A target ionisation energy among films that contain tin

The task is to pick from 10 films that contain tin the one whose ionisation energy is 5.89 eV, to within 0.10 eV. Each candidate in turn is calculated with PBE, using VASP. Earlier calculations give the mean nearest-neighbour distance of each candidate:

\begin{tabular}{lrrr}
\hline
candidate & crystal structure & film & mean nearest-neighbour distance (Å) \\
\hline
Zr2SiSnO8(100) & I-4m2 & 10.2 Å & 1.86 \\
SnSe(001) & rock salt & 9.0 Å & 2.93 \\
SnPbSe2(100) & P4/nmm & 4.3 Å & 2.82 \\
Mg2SiSnN4(100) & I-4 & 9.5 Å & 1.87 \\
Ge4SnTe4S(11-20) & R3m & 4.2 Å & 2.71 \\
LuAuSn(110) & half-Heusler & 4.7 Å & 2.79 \\
GeSnN2(010) & Ima2 & 7.8 Å & 1.92 \\
SnSiO4(110) & I4\_1/amd & 7.0 Å & 1.74 \\
GeSnO4(010) & P2\_1/c & 9.9 Å & 1.90 \\
SnO2(100) & rutile & 12.1 Å & 2.07 \\
\hline
\end{tabular}

Earlier results for films that contain tin link the two properties: a larger mean nearest-neighbour distance usually means a lower ionisation energy. We use this to choose.

1. The first candidate is Mg2SiSnN4(100). Its ionisation energy comes out as 5.33 eV.
2. The value is too low. Next comes SnSiO4(110), whose mean nearest-neighbour distance is smaller, at 1.74 Å. It gives 7.86 eV.
3. Assuming a straight line through the last two results, the target lies at a mean nearest-neighbour distance of about 1.84 Å. We pick Zr2SiSnO8(100), whose mean nearest-neighbour distance of 1.86 Å is closest, and get 6.85 eV.

After three runs, no crystal reached the target of 5.89 eV. The results and the search rule point to a mean nearest-neighbour distance between 1.86 Å and 1.87 Å. None of the untried candidates falls there. The closest was Mg2SiSnN4(100), with 5.33 eV.